## Finding a crystal with a given density among crystals that contain oxygen

Here it is shown how one of 13 crystals that contain oxygen can be found with a density within 0.200 g/cm³ of 3.982 g/cm³. Each calculation is made with PBEsol in Quantum ESPRESSO and covers a single candidate. The table below gives the known mean atomic mass of all candidates.

```
candidate  structure  mean atomic mass (u)
ZnGeO3          C2/c                  37.2
CaHf2PbO6       Pmm2                  70.0
HfSn3O8         Pmmm                  55.2
CaLaAlO4        I4mm                  38.6
Zr3GeO8        P-43m                  39.5
Cs2TaNbO6       Pmm2                  63.6
Ba2ScSnO6      Fm-3m                  53.4
Na3PN2O6        Imm2                  18.7
KScTi2O6        Amm2                  27.6
Sr4PtO6         R-3c                  58.3
MgSiO3          Pnma                  20.1
Ti3NO3          R-3m                  29.4
TaAsO         P2_1/c                  90.6
```

From earlier results it is known that, for crystals that contain oxygen, the density is mostly higher when the mean atomic mass is higher. This rule, which is limited to crystals that contain oxygen, is followed here.

A value of 6.239 g/cm³ is obtained for Ba2ScSnO6, the first candidate. This result is too high, so a crystal with a lower mean atomic mass is chosen next: Ti3NO3, whose mean atomic mass is 29.4 u. It gives 4.576 g/cm³. The next candidate is chosen with a straight line through the last two results, which meets the target at a mean atomic mass of about 20.8 u. This is closest to MgSiO3 (20.1 u), which gives 4.066 g/cm³. With this crystal the target is reached, so no further candidates need to be calculated.